Question: which of 15 crystals that contain silicon has a band gap of 6.7 eV, within 0.2 eV? We calculate the band gap with rSCAN in GPAW, one candidate at a time. The crystal structures were relaxed beforehand with r2SCAN, a different method from the one used here. The table lists the known mean atomic mass of each candidate.

| candidate | structure | mean atomic mass (u) |
|---|---|---|
| SiO2 | Pbcn | 20.03 |
| Si2SnCO8 | C2 | 26.24 |
| Hf2WSiC4 | P3m1 | 77.12 |
| TiNbSi2Ge2 | C2 | 57.03 |
| TiSi2O6 | C222 | 22.23 |
| TiTaSi4 | F222 | 56.86 |
| Si3C | P3m1 | 24.07 |
| Hf4SiGeSn2O16 | P-4m2 | 54.50 |
| Si3Ge5 | P-43m | 55.93 |
| Si2Ge3Sn | Cm | 65.46 |
| Y2SiGeO7 | Cm | 35.50 |
| TaSi3Ge3C | P3m1 | 61.89 |
| SnGeSiC | P3m1 | 57.86 |
| SiSe2 | P6_222 | 62.01 |
| Ti2TaSi6 | C222 | 49.47 |

Among crystals that contain silicon, a higher mean atomic mass has mostly gone with a smaller band gap in earlier results, so the search uses that.

The first crystal calculated is Hf2WSiC4. Result: 0.0 eV.

Below target. Next is Si2SnCO8, with a lower mean atomic mass of 26.24 u. Result: 3.8 eV.

Too low. So next a crystal with a lower mean atomic mass: SiO2, whose mean atomic mass is 20.03 u. It gives 6.7 eV.

This is the crystal that was sought, with a value matching 6.7 eV.